### Which biaxial strain in the (010) plane gives SiGe8SnC2 (Cm) the wanted in-plane stress

For SiGe8SnC2 (Cm), the biaxial strain in the (010) plane is varied until the in-plane stress comes within 0.200 GPa of 1.036 GPa. All runs use GFN1-xTB in tblite 0.8.0. The choice of setting is limited to -1.6, -0.8, +0.8 and +1.6 %.

First run: -1.052 GPa at -0.8 %. So far the result is too low. Since more stretching needs more tensile stress, the search moves to +0.8 %. The value there is 0.921 GPa. That is within the allowed distance from 1.036 GPa. The search is complete.